Goal: find the strain along [100] under uniaxial stress at which the minimum direct gap of MgPbS2 (Pmmn) equals 1.49 eV to within 0.01 eV. Method: LDA calculations in GPAW. All structures had first been relaxed with PBEsol. The properties were then calculated with another method. Runs can be done at -2, -1, 0, +1 and +2 %, and at no other setting.

The first setting tried is 0 %, which gives 1.44 eV. Too low. A single run does not say which way to change the setting, so the next run is at -2 %. It gives 1.34 eV. The linear estimate from the last two runs is about +1.0 %. At +1 %, the nearest available setting, the result is 1.49 eV. This lies within the tolerance around the target, and the search is complete after three runs.